**Biaxial strain in its plane as a control of the ionisation energy in Ge4Te3S (single layer)**

This section locates, by PBE calculations in CP2K, the biaxial strain in its plane for which the ionisation energy of Ge4Te3S (single layer) equals 4.554 eV within 0.010 eV. Calculations are available only at 0, +0.8, +1.6 and +2.4 %.

The calculation at +2.4 %, the starting point, gives 4.831 eV. At the extreme setting the first result was too high, which leaves settings on one side only. The next run, at +1.6 %, gave 4.755 eV. The linear estimate from the last two runs places the target near −0.52 %. We run at 0 %, the closest available setting, and obtain 4.561 eV. This result lies within the tolerance, which ends the search after three runs.